# Target minimum optical phonon frequency for NiPt3 (Cu3Au type): search over shear strain between [110] and [001]

The aim is to find the shear strain between [110] and [001] at which NiPt3 (Cu3Au type) has a minimum optical phonon frequency of 117.7 cm⁻¹, to within 0.4 cm⁻¹. Calculations use MEAM in LAMMPS. The setting can take the values 0, +2.25, +4.5 and +6.75 %, and runs at intermediate settings are not possible.

At +4.5 %, the first result is 120.2 cm⁻¹.

Too high, but a single run does not tell us the direction. At +6.75 % the result is 117.8 cm⁻¹. That meets the target of 117.7 cm⁻¹ within the tolerance. The search ends after two runs.